## Choosing the biaxial strain in the (110) plane that gives ReTe2 (Pa-3) a target volume per atom

The volume per atom of ReTe2 (Pa-3) is to be brought to 23.78 Å³, within 0.05 Å³, by choosing the biaxial strain in the (110) plane. Calculations use PBE in the unnamed plane-wave code. Only the settings -1.6, -0.8, 0, +0.8 and +1.6 % are available for calculation.

The search starts at −0.8 %, which gives 23.34 Å³.
The last result was too low. The relevant physical fact is that stretching a crystal usually gives it more volume. Accordingly, +0.8 % was chosen next. This run gave 23.81 Å³.
The target is met within the tolerance. The search ends with this run.
Interpolating between the runs, the exact target of 23.78 Å³ lies at about +0.698 %.